A crystal is sought among 10 crystals of space group Cmmm that contain oxygen whose minimum direct gap lies within 0.080 eV of 1.462 eV. The candidates are calculated in turn with PBE, run in CP2K. Values of mean nearest-neighbour distance, known from earlier calculations, are as follows for each candidate.

| candidate | mean nearest-neighbour distance (Å) |
|---|---|
| ScTaAl2O7 | 1.9304 |
| Hf3GeO8 | 2.0020 |
| NbAl3O7 | 1.8945 |
| TaInO4 | 2.0110 |
| Sr2Br2O | 2.8242 |
| LaTaO4 | 2.0552 |
| LuTaO4 | 2.0179 |
| Ba2SrZr3O9 | 2.2818 |
| TiSnO4 | 2.0026 |
| La2LuAl3O9 | 2.0317 |

Earlier results for crystals of space group Cmmm that contain oxygen show that those with a larger mean nearest-neighbour distance mostly have a larger minimum direct gap. This guides the choice of candidates.

The first candidate is Sr2Br2O. Its minimum direct gap comes out as 3.565 eV.

The result is above the target. The next candidate should have a smaller mean nearest-neighbour distance, and LaTaO4 (mean nearest-neighbour distance 2.0552 Å) gives 2.722 eV.

A candidate with a smaller mean nearest-neighbour distance should bring the value down. The next one is NbAl3O7, whose mean nearest-neighbour distance is 1.8945 Å, and it gives 1.404 eV.

This matches the target of 1.462 eV within the tolerance. The crystal sought has been found.